Finding the biaxial strain in the (110) plane that gives NbP (I4_1md) a target density

We want to find the biaxial strain in the (110) plane at which NbP (I4_1md) has a density of 6.703 g/cm³, to within 0.020 g/cm³, using PBEsol in GPAW 26.7.0. Runs are only possible at the following settings: -1.5, -0.75, 0, +0.75 and +1.5 %.

The search begins at +1.5 %, where the value is 6.462 g/cm³. Our current value is too low. Physics points the way here: stretching a crystal usually lowers its density. Following that, we moved to +0.75 % and obtained 6.539 g/cm³. A straight line through the last two runs reaches the target at about −0.85 %. The nearest available setting is −0.75 %, and it gives 6.694 g/cm³. The result is within the tolerance, which completes the search after three runs.